# The band gap of Mo2TeSe3 (P3m1) as a function of biaxial strain in the (0001) plane, and where it meets the target

For Mo2TeSe3 (P3m1), we look for the biaxial strain in the (0001) plane that brings the band gap to 0.51 eV, allowing a tolerance of 0.01 eV. Each run is a calculation with PBE in PySCF. The geometry of each crystal comes from an earlier relaxation with PBE+D3(BJ). The calculations are limited to a fixed set of settings, namely -1.6, -0.8, 0, +0.8 and +1.6 %, and no values in between are available.

Starting at 0 %, we find 0.57 eV. That is too high, and from one run we cannot tell which way to go. So we try -0.8 % as well, which gives 0.59 eV. A straight line through the last two runs reaches the target at about +2.40 %. The nearest available setting is +1.6 %, and it gives 0.52 eV. That meets the tolerance, and we can stop after three runs.